The aim is to find, among 12 crystals that contain gadolinium, one with a volume per atom of 19.04 Å³, within 0.40 Å³. Candidates are calculated one at a time with PBE+U in VASP 6.6.1.

Below, the known mean atomic mass is given for each candidate.

| candidate | structure | mean atomic mass (u) |
|---|---|---|
| GdGa3Ir2 | Cmcm | 125.14 |
| Ba2GdAg5Se6 | C2/m | 103.22 |
| Li2GdIn4 | Pnma | 90.06 |
| Gd2Ge2Pb | P4/mbm | 133.39 |
| RbGd2CuSe4 | Cmcm | 97.42 |
| Li2Gd2Si3 | Cmcm | 58.95 |
| La2Gd2Ni3O10 | I4/mmm | 54.61 |
| GdAlRh | Pnma | 95.71 |
| Gd2Ga7Au | P4mm | 99.95 |
| BaGd2PbO5 | P4/mbm | 82.11 |
| Gd5AlGa2 | I4/mcm | 119.08 |
| Gd6MgSi2S14 | P3 | 64.04 |

Earlier results for crystals that contain gadolinium show that those with a higher mean atomic mass mostly have a larger volume per atom, and this guides the choice.

Starting with Ba2GdAg5Se6, the volume per atom comes out as 26.40 Å³.

Gd6MgSi2S14 follows, as its mean atomic mass of 64.04 u is lower and the last result was too high. The result is 21.52 Å³.

Too high. Next comes La2Gd2Ni3O10, whose mean atomic mass is lower at 54.61 u, and it gives 11.99 Å³.

From a linear estimate through the last two results, the target lies near a mean atomic mass of 61.59 u. The closest remaining candidate is Li2Gd2Si3, at 58.95 u, giving 18.85 Å³.

With the target of 19.04 Å³ met within the tolerance, this crystal is the one that was looked for.